## A target effective electron mass among crystals that contain silicon

The question is which of 15 crystals that contain silicon has an effective electron mass of 0.16 mₑ, within 0.03 mₑ. We calculate the effective electron mass one candidate at a time, with PBE in CP2K. The crystal structures were relaxed beforehand with PBEsol.

The table below gives the minimum direct gap of the candidates, as found in earlier calculations.

| candidate | minimum direct gap (eV) |
|---|---|
| SiGeO4 (Pc) | 4.3 |
| HfSiC2 (P6_3mc) | 1.1 |
| SiGeSn2O8 (Cmm2) | 1.3 |
| Si5SnC6 (Cm) | 1.2 |
| Zr2SiSnO8 (Cmm2) | 2.8 |
| BaSc2Si2O8 (P-3) | 4.8 |
| MgSiN2 (Pna2_1) | 4.6 |
| SiGeSnPbO8 (Imm2) | 0.4 |
| Zr2HfSiO8 (C222) | 3.6 |
| ZrSiGe2O6 (Pmm2) | 2.3 |
| Y2Si2O7 (P2_1/m) | 5.6 |
| SnSiO4 (P-3m1) | 1.6 |
| ZnSiN2 (R3m) | 0.8 |
| Si3N4 (P6_3/m) | 4.5 |
| Si2Ge3Sn (C222) | 0.5 |

Among crystals that contain silicon, a larger minimum direct gap has mostly gone with a larger effective electron mass in earlier results. We use this to decide which candidate to try. For SiGeO4, the first candidate, the effective electron mass is 0.62 mₑ. That is too high, so we turn to a crystal with a smaller minimum direct gap: SnSiO4, whose minimum direct gap is 1.6 eV. It gives 0.44 mₑ. Too high. The next candidate, Si2Ge3Sn, has a smaller minimum direct gap of 0.5 eV and gives 0.14 mₑ. With this crystal the target of 0.16 mₑ is met, and the search ends after three runs.